We look for the biaxial strain in the (001) plane that brings the strain normal to the plane of MgZnO2 (Pmn2_1) to -2.71 %, allowing a deviation of 0.20 %. Each run uses PBE in SIESTA. Keep in mind that the crystal can be computed at -2, -1, +1 and +2 % only.

The search begins with a run at -1 %, which gives 0.99 %. The value so far is too high. Since a crystal that is stretched in a plane usually gets thinner across it, the next setting to try is +1 %, which gives -1.11 %. The linear estimate from the last two runs is about +2.5 %. The closest setting we can use is +2 %, and there the result is -2.60 %. No more runs are needed, since this result is within the tolerance of the target.